Search for a specified density among crystals of space group I4/mmm

This memo describes a search among 13 crystals of space group I4/mmm for one with a density of 5.067 g/cm³, within 0.300 g/cm³. Candidates are calculated one by one with LDA in VASP.

Known values of the mean atomic mass for the candidates are as follows.

```
candidate  mean atomic mass (u)
LaC2                       54.3
HfH2                       60.2
LaRu2P2                    80.6
SrAl4                      39.1
HfH3                       45.4
Br                         79.9
CdC2                       45.5
BaAg2As2                  100.6
LaH3                       35.5
Cu3O2                      44.5
LaPd2                     117.2
Ga                         69.7
ScAl3                      31.5
```

Among crystals of space group I4/mmm, a higher mean atomic mass has in earlier results mostly gone with a higher density. The choice of candidates is guided accordingly. A first calculation, for Ga, gives 6.743 g/cm³. With the result too high, a candidate with a lower mean atomic mass is selected, namely LaC2 at 54.3 u. It yields 5.595 g/cm³. Using a linear estimate from the last two results, the target corresponds to a mean atomic mass of about 47.2 u. CdC2 is closest with 45.5 u, and its calculation yields 5.092 g/cm³. This is the crystal in question, and no further candidates are examined.